We have 11 crystals that contain cadmium. We want one with a minimum direct gap of 0.934 eV, give or take 0.050 eV. Each candidate is calculated in turn, using vdW-DF-cx in SIESTA 5.4.2. Before we start, here is the volume per atom of each candidate, taken from earlier calculations.

```
candidate	volume per atom (Å³)
In2CdO4 (spinel)	14.24
MgCdGeSnO6 (R3)	11.36
CdAgHCO3 (P-6m2)	12.00
MgCdSe2 (R-3m)	21.93
ZnCdSe2 (P3m1)	26.02
CdZnS2 (P-4m2)	22.00
Mg3Zn2Cd3S8 (C2/m)	18.27
ZnCdSeS (P3m1)	23.56
In2CdSe4 (I-4)	28.32
TiCdCl2O2 (Pmm2)	18.25
CdTe (wurtzite)	34.33
```

For crystals that contain cadmium, past results show a trend. When the volume per atom is larger, the minimum direct gap is mostly smaller. We let this guide the search.

We begin with ZnCdSeS. Its calculated minimum direct gap is 0.775 eV. To bring the value up, the next candidate has a smaller volume per atom: MgCdSe2 (21.93 Å³). The result is 0.927 eV. That is our crystal. In total we made two runs.